# Tuning the density of ZrO2 (P2_1/c) by biaxial strain in the (001) plane

Calculations with PET-MAD-S 1.6 in UPET are used to find the biaxial strain in the (001) plane at which ZrO2 (P2_1/c) attains a density of 5.690 g/cm³, to within 0.020 g/cm³. Runs can be carried out at -3, -1.5, 0, +1.5 and +3 %, and at no other setting.

The opening run is made at 0 % and gives 5.773 g/cm³. Physical reasoning fixes the next step. The present value is too high, and stretching a crystal usually lowers its density, so the search continues with +3 %, giving 5.583 g/cm³. A linear estimate from the last two results places the target near +1.3 %. The closest setting available, +1.5 %, yields 5.682 g/cm³. The target of 5.690 g/cm³ is thereby met within the tolerance, and the search ends after three runs.